Transverse speed of sound of crystals with the rock-salt structure: search for a target value

To identify a crystal with a transverse speed of sound of 7.6 km/s (tolerance 0.1 km/s) among 16 crystals with the rock-salt structure, candidates were calculated sequentially with r2SCAN in VASP. Values of volume per atom for each candidate, from earlier calculations, are listed below.

| candidate | volume per atom (Å³) |
|---|---|
| SiGe | 17.603 |
| LiH | 8.045 |
| NiO | 9.189 |
| BaTe | 44.492 |
| WC | 10.441 |
| PbSe | 29.483 |
| GaN | 9.420 |
| PtSe | 18.078 |
| KCl | 31.096 |
| LuS | 19.396 |
| YN | 14.672 |
| AgI | 28.696 |
| CeO | 15.287 |
| HfB | 14.031 |
| ThC | 19.286 |
| ScAs | 20.583 |

Among crystals with the rock-salt structure, a larger volume per atom has mostly been found together with a lower transverse speed of sound in earlier results. This trend is used to select candidates.

The search starts with BaTe, which gives 1.9 km/s. Below target. Next is NiO, with a smaller volume per atom (9.189 Å³). Result: 3.8 km/s. The result falls short of the target. The next candidate has a smaller volume per atom: LiH (8.045 Å³), which gives 7.5 km/s. This meets the target of 7.6 km/s, so the search ends with this crystal after three runs.